Which biaxial strain in the (11-20) plane brings the in-plane stress of Mg4Cd3Se3S4 (R3m) to -1.842 GPa, give or take 0.200 GPa? The answer comes from PBEsol calculations in VASP. Results are available for -2.4, -1.2, +1.2 and +2.4 %, and nowhere in between.

The first run, at +1.2 %, gives 1.006 GPa. So far the result is too high, and more stretching needs more tensile stress. This points to -1.2 % as the next setting. It gives -0.971 GPa. A linear estimate from the previous two runs gives about -2.3 %. Next comes -2.4 %, the nearest available setting, with -1.893 GPa. This is within the tolerance, so the search ends here.